## Target mean nearest-neighbour distance of HfTi3O8 (C222) reached through the strain along [100] under uniaxial stress

The aim is a mean nearest-neighbour distance of 1.9432 Å for HfTi3O8 (C222), within 0.0005 Å. The strain along [100] under uniaxial stress required is searched for with PBEsol in VASP. No settings other than 0, +0.75, +1.5 and +2.25 % were considered in the runs.

At 0 %, the first run yields 1.9373 Å. The result is too low, and stretching a crystal usually moves its atoms apart. The next setting is therefore +0.75 %, for which 1.9402 Å is obtained. A straight line through the last two runs reaches the target at about +1.53 %. The nearest available setting, +1.5 %, gives 1.9432 Å. With this, the tolerance is satisfied. In total, three runs were made.